# Data on Cr2AlC (P6_3/mmc): biaxial strain in the (10-10) plane and the resulting density of states near the Fermi level

The density of states near the Fermi level of Cr2AlC (P6_3/mmc) is to be brought to 0.81 states/eV per atom, within 0.01 states/eV per atom, by adjusting the biaxial strain in the (10-10) plane. Each setting is calculated with PBEsol using VASP. Calculations are available only at the following settings: -2, -1, 0, +1 and +2 %.

At +1 %, the first run yields 0.84 states/eV per atom.

Too high so far. To find out which way to move, a second run is made at 0 %, and it yields 0.81 states/eV per atom.

As this falls within the tolerance, the search is complete.